Which of these 9 crystals that contain zinc comes to an electronic permittivity of 6.073 within 0.200? Candidates are taken one at a time, with LDA calculations in VASP 6.6.1.

Earlier calculations give the following values of minimum direct gap for the candidates.

\begin{tabular}{lrr}
\hline
candidate & structure & minimum direct gap (eV) \\
\hline
Mg3ZnO4 & P4/mmm & 3.842 \\
Mg4ZnO5 & Immm & 3.817 \\
Mg6ZnCdO8 & Cmmm & 2.006 \\
Mg3ZnS4 & P4/mmm & 1.576 \\
ZnTe & wurtzite & 1.325 \\
Ca5ZnO6 & P-3m1 & 3.564 \\
MgZnSn2O6 & R3 & 2.187 \\
MgZnO2 & R3m & 1.514 \\
MgZn2Te3 & Imm2 & 1.554 \\
\hline
\end{tabular}

Earlier results for crystals that contain zinc show that those with a larger minimum direct gap mostly have a lower electronic permittivity, which guides the choice here.

First up is Mg6ZnCdO8, which gives 3.717.

Too low. Moving to a smaller minimum direct gap, we try ZnTe (1.325 eV), which gives 8.820.

Linear estimate from the last two results: a minimum direct gap of about 1.692 eV. The closest remaining candidate is Mg3ZnS4, at 1.576 eV, which gives 6.628.

Search ended with nothing in range. To reach 6.073, the crystal would need a minimum direct gap somewhere between 1.576 eV and 2.006 eV, judging by the results so far and the rule we have followed. No untried candidate falls there. Best result: 6.628, for Mg3ZnS4.